I looked for a crystal among 12 crystals of space group R-3m that contain platinum whose elastic constant C12 is 173.9 GPa to within 5.0 GPa, computing one at a time with MACE-MPA-0 in MACE 0.3.16.

Here are the candidates with their formation energy, taken from earlier calculations:

| candidate | formation energy (eV/atom) |
|---|---|
| In4AuPt | -0.377 |
| Fe2Ni2Pt | -0.007 |
| Zn2PdPtO4 | -0.897 |
| Nb2FePt3 | -0.333 |
| Fe3Ni4Pt | -0.055 |
| Pd2Pt3 | -0.032 |
| Ti2FePt3 | -0.520 |
| Co3PtSiS2 | -0.120 |
| Pt3Ru2 | -0.017 |
| MnCoPt6 | -0.009 |
| NiAgPt2 | -0.033 |
| CoPdPt2Si8 | -0.361 |

Going by past results for crystals of space group R-3m that contain platinum, those with a higher formation energy mostly show a higher elastic constant C12, and the candidate is chosen accordingly. First up: NiAgPt2, giving 158.1 GPa. Too low. A higher formation energy should help, so the next candidate is MnCoPt6, with a formation energy of -0.009 eV/atom. It gives 213.0 GPa. Since the value is too high, the next candidate is Pd2Pt3, whose formation energy is lower (-0.032 eV/atom). Result: 175.8 GPa. That is the one, so no further candidates need to be checked.